# Finding the strain along [1-100] under uniaxial stress that gives SiC (P3m1) a chosen transverse strain

We want the strain along [1-100] under uniaxial stress at which SiC (P3m1) has a transverse strain of 0.251 %, within 0.020 %. To find it, runs are made with PET-OMat-S in UPET 0.3.1. Runs are possible at -1.6, -0.8, +0.8 and +1.6 % and at no other settings.

At +1.6 %, the starting point, the result is -0.221 %. So far the result is too low. Given that a crystal that is stretched in one direction usually shrinks across it, the setting on the side indicated is +0.8 %, and it yields -0.116 %. From the last two runs, a linear estimate places the target near -2.00 %. The run at -1.6 %, the nearest available, yields 0.240 %. That is close enough to the target to count, and the search ends here.